Question: at which number of layers does the minimum direct gap of MgCdCl4 (C2/m) reach 4.11 eV, within 0.01 eV? Answered by calculations with PBE+D3(BJ) in VASP 6.6.1. Runs can be set up at 1, 2, 3 and 5 layers. Intermediate settings are not possible.

Starting at 1 layer, the result is 4.25 eV. The starting setting was the end of the available range, and its value was too high. The search can move in one direction only. Next: 3 layers, giving 4.04 eV. Bracket 1 layer to 3 layers. Intermediate run at 2 layers: 4.10 eV. That meets the target 4.11 eV within tolerance. Search stopped after three runs.

The table gives every run in order of execution.

| layers | minimum direct gap (eV) |
|---|---|
| 1 | 4.25 |
| 3 | 4.04 |
| 2 | 4.10 |